The aim of this search is to find the strain along [1-100] under uniaxial stress at which the density of MnCo5Ni4 (P3m1) reaches 9.07 g/cm³, within 0.01 g/cm³. The question is answered with PET-OMat-S calculations in UPET 0.3.1. Only the settings -3, -1.5, 0, +1.5 and +3 % are available for the runs.

At 0 %, the first run gives a value of 8.99 g/cm³. Stretching a crystal usually lowers its density, as is known from physics. With the current value too low, this fixes the side on which the next setting lies, and −3 % was therefore run. Its result was 9.14 g/cm³. The last two runs define a straight line that crosses the target at about −1.6 %. Of the available settings, −1.5 % is closest, and it yields 9.07 g/cm³. This is within the tolerance, and the search ends here after three runs.

All runs described in this section appear in the following table, listed in the sequence in which they were made.

| strain (%) | density (g/cm³) |
|---|---|
| 0 | 8.99 |
| −3 | 9.14 |
| −1.5 | 9.07 |